The target is a mean nearest-neighbour distance of 2.668 Å for MnBr2 (C2/m), with a tolerance of 0.001 Å. The setting varied is the shear strain between [010] and [001]. Each run uses rev-vdW-DF2 in VASP 6.6.1. Only the settings 0, +1.5, +3 and +4.5 % were available for the runs.

Run one is at 0 %, with a result of 2.674 Å.

Since the first setting lies at one end of the range, a result that is too high leaves only one side open. The search moves to +1.5 %. This run gives 2.671 Å.

A linear estimate from the last two points puts the target near +3.0 %. We run at +3 %, the closest setting available. The result is 2.668 Å.

This is close enough to the target value of 2.668 Å. The search therefore ends.